## Which biaxial strain in the (010) plane gives Al3InAs2P2 (Pmm2) the wanted mean nearest-neighbour distance

At which biaxial strain in the (010) plane does the mean nearest-neighbour distance of Al3InAs2P2 (Pmm2) reach 2.443 Å, within 0.003 Å? We answer this with PBEsol calculations in VASP. Runs are possible only at -1.5, 0, +1.5 and +3 %, so the answer is limited to these settings.

Starting from 0 %, the calculation returns 2.425 Å.

So far the result is too low. It is known that stretching a crystal usually moves its atoms apart. This points to +3 % as the next setting, which yields 2.458 Å.

The straight line through the last two results meets the target at roughly +1.6 %. Running at the nearest setting, +1.5 %, gives 2.441 Å.

With this, the target is met and the search is complete.

Below, the runs described above are listed in the sequence in which they were made.

```
strain (%)	mean nearest-neighbour distance (Å)
0	2.425
3	2.458
1.5	2.441
```